This search runs through 10 crystals of space group I-42d, one calculation at a time, until one has a band gap of 1.636 eV, within 0.090 eV. All calculations use PBE+D3(BJ) in Quantum ESPRESSO 7.5. The atomic positions and cell shapes come from an earlier relaxation with PBEsol, a different method from the one used for the values themselves. The mean atomic mass of every candidate is already known and is listed in the table below.

```
candidate  mean atomic mass (u)
ZnGeAs2                    72.0
GaInSb2                   107.0
AlCuSe2                    62.1
MgCdTe2                    98.0
ZnSiAs2                    60.8
MgCdS2                     50.2
AlCuTe2                    86.4
Ge2SiN4                    32.8
MgCdSe2                    73.7
ZnSnAs2                    83.5
```

Previous results for crystals of space group I-42d point to a pattern. Those with a higher mean atomic mass tend to have a smaller band gap, and this pattern steers the search. First in line is AlCuTe2, with a result of 1.197 eV. Too low, so we move to a lower mean atomic mass. The choice is MgCdSe2, whose mean atomic mass is 73.7 u, and its result is 1.610 eV. The target of 1.636 eV has now been reached closely enough, and this crystal ends the search after two runs.